## Locating a chosen lattice parameter a among crystals of space group Fd-3m

Which of 9 crystals of space group Fd-3m reaches a lattice parameter a of 10.368 Å, within 0.090 Å? We answer by computing candidates in turn with r2SCAN+D3(BJ)-ATM in the unnamed code.

The mean atomic mass is already known for every candidate, as listed below.

```
candidate	mean atomic mass (u)
Ge3N4	39.1
Lu2Ti2O7	50.7
Sn2Bi2O7	69.8
Lu2Hf2O7	74.4
Lu2Zr2O7	58.6
Si3N4	20.0
Sn2As2O7	45.4
Sn2Sb2O7	53.9
TiO2	26.6
```

The choice of candidates follows a trend in earlier results for crystals of space group Fd-3m. There, a higher mean atomic mass mostly comes with a larger lattice parameter a.

Lu2Ti2O7 is calculated first. The result is 9.979 Å.

The value lies below the target, so we move to a higher mean atomic mass. Lu2Zr2O7 has 58.6 u and gives 10.376 Å.

This lies within the tolerance, so this crystal is the one looked for.